The aim is to find, among 8 point defects in crystals that contain sulfur, one with a gap between filled and empty levels of 2.40 eV to within 0.05 eV. Each candidate is calculated in turn with HSE06+D3 in VASP. Earlier calculations already provide the distance to the site's neighbours for every candidate, listed here.

| candidate | crystal structure | defect | mean distance to neighbours (Å) |
|---|---|---|---|
| Sb2AsS2 | C2/m | In-doped, cell of 30 atoms | 2.573 |
| HgS | P3_221 | 16.7% Cd | 2.553 |
| GaS | R-3m | 25% Al | 2.355 |
| Bi2Te2S | R-3m | Si-doped, cell of 35 atoms | 2.966 |
| Sb2S3 | Pnma | Se-doped, cell of 40 atoms | 2.649 |
| SiS2 | CdI2 type | 2.08% Se | 2.409 |
| SnS2 | P6_3mc | 5.56% Se | 2.518 |
| P2S7 | P-1 | Cl-doped, cell of 36 atoms | 2.624 |

Candidates are chosen using a trend seen in earlier results for point defects in crystals that contain sulfur. Those with a larger distance to the site's neighbours mostly show a smaller gap between filled and empty levels. First, Se-doped Sb2S3: the result is 1.81 eV. The value is short of the target, so we pick SnS2 with 5.56% Se, whose distance to the site's neighbours is smaller at 2.518 Å. The calculation gives 2.07 eV. The result falls short of the target. We move to a smaller distance to the site's neighbours and take SiS2 with 2.08% Se (2.409 Å), which yields 2.16 eV. To raise the value, the next candidate has a smaller distance to the site's neighbours. This is GaS with 25% Al at 2.355 Å, giving 2.38 eV. This crystal falls within the tolerance and is therefore the match. The search took four runs.